Among 11 films that contain strontium, I looked for one with an ionisation energy of 6.0 eV, within 0.1 eV. I calculated the ionisation energy with PBE in SIESTA, one candidate at a time.

Earlier calculations give the band gap for all candidates. I list them below.

| candidate | crystal structure | film | band gap (eV) |
|---|---|---|---|
| SrCl2(110) | fluorite | 22.0 Å | 4.864 |
| Sr4Sb2O(100) | I4/mmm | 10.0 Å | 0.741 |
| SrHfO3(100) | I4/mcm | 11.6 Å | 3.910 |
| Sr2HfTiO6(100) | I4/m | 8.5 Å | 2.888 |
| Sr2HfSnO6(100) | I4/m | 11.5 Å | 2.595 |
| BaSrCuO3(010) | Imm2 | 8.1 Å | 0.507 |
| SrCaTi2O6(100) | I-42m | 10.9 Å | 2.596 |
| SrAl2Si2(11-20) | P-3m1 | 8.4 Å | 0.474 |
| Sr2PH(11-20) | P3m1 | 8.8 Å | 1.490 |
| SrMgO2(001) | Pnma | 5.7 Å | 3.155 |
| BaSr2CaO4(11-20) | – | 8 Å, Ca at the surface | 2.208 |

I chose candidates using a trend from earlier results for films that contain strontium. Within this group, a larger band gap is mostly accompanied by a higher ionisation energy.

First I calculated BaSr2CaO4(11-20) and got 2.8 eV.

That is too low, so I moved to a crystal with a larger band gap: SrCl2(110), at 4.864 eV. It gave 6.0 eV.

With this result within the tolerance, the search is over after two runs, and this is the crystal I was after.